The goal is a band gap of 5.59 eV, within 0.20 eV, and the candidates are 14 crystals that contain nitrogen. Calculations with r2SCAN+rVV10 in VASP are done for one candidate at a time. All calculations used structures that had been relaxed beforehand with r2SCAN. The table below lists the mean atomic mass of each candidate, which is already known.

| candidate | mean atomic mass (u) |
|---|---|
| NbCrW2N4 (P3m1) | 71.1 |
| AlGa4N5 (I-4m2) | 37.6 |
| TiMoN (I4_1md) | 52.6 |
| TiCdN2 (P3m1) | 47.1 |
| Nb2CN (I4/mmm) | 53.0 |
| ZrVN2 (R-3m) | 42.5 |
| BN (wurtzite) | 12.4 |
| Ta3CN2 (Amm2) | 97.1 |
| YSc2In2N5 (I4mm) | 47.8 |
| Al2In2BN5 (I-4m2) | 36.4 |
| HfMoN2O2 (C2/m) | 55.7 |
| PNO (Cc) | 20.3 |
| ScAlIn2N4 (I-4m2) | 44.7 |
| AlB2N3 (I-4m2) | 15.1 |

Since earlier results for crystals that contain nitrogen mostly pair a higher mean atomic mass with a smaller band gap, the mean atomic mass of each candidate serves as a guide to its band gap. We start with YSc2In2N5, which gives 1.04 eV. This is too low, so the next candidate has a lower mean atomic mass: BN, whose mean atomic mass is 12.4 u. It gives 5.67 eV. This is the crystal the search was looking for.